Which of 11 crystals that contain nitrogen has a shear modulus of 129 GPa, within 5 GPa? To find out, we calculate the shear modulus with PET-MAD-S 1.6 in UPET for one candidate after another. Earlier calculations give the formation energy for every candidate, as shown in the following table.

```
candidate   structure  formation energy (eV/atom)
ScAlGa2N4          Pm                      −1.175
Si3Pb3N8           R3                       0.139
Li5GaTeN2      P4/mmm                      −0.576
Ti2Nb2CN3        Cmmm                      −1.422
GaInAsN            Pm                      −0.112
Sc3HfN4         Pm-3m                      −2.212
Zr3Hf3C4N2       P321                      −1.248
BeCuN          P2_1/c                      −0.451
Sc3In2N5       I4/mmm                      −1.286
TaMo3N4          P2/m                      −0.675
Zr2HfN3          C2/m                      −1.964
```

The choice is guided by what earlier results show for crystals that contain nitrogen: where the formation energy is higher, the shear modulus is mostly lower.

For the first candidate, Li5GaTeN2, the shear modulus comes out as 24 GPa.

The value lies below the target. The next candidate, Zr2HfN3, has a lower formation energy of −1.964 eV/atom and yields 132 GPa.

That is within tolerance: Zr2HfN3 gives 132 GPa. The search is finished after two runs.